This section searches 8 crystals of space group R-3m that contain oxygen for one with a minimum direct gap of 1.50 eV. A deviation of 0.08 eV is allowed. Each candidate is calculated separately with LDA in SIESTA. The structures used here come from an earlier relaxation with r2SCAN. The mean atomic mass does not need to be calculated. The table lists it for every candidate.

| candidate | mean atomic mass (u) |
|---|---|
| LiBiO2 | 62.0 |
| ZrHf3O8 | 62.9 |
| RbBiO2 | 81.6 |
| KBiO2 | 70.0 |
| Zr4HfO10 | 46.9 |
| Zr3HfO8 | 48.3 |
| Mg4Zn3O7 | 29.0 |
| NaBiO2 | 66.0 |

The choice of candidate follows earlier results. For crystals of space group R-3m that contain oxygen, the minimum direct gap mostly falls as the mean atomic mass rises.

1. For the first run, I chose Zr3HfO8. Its calculated minimum direct gap is 3.57 eV.
2. The last result is above the target. So I looked for a higher mean atomic mass. RbBiO2 has a mean atomic mass of 81.6 u and gives 1.55 eV.

This crystal meets the target. No further candidates need to be checked.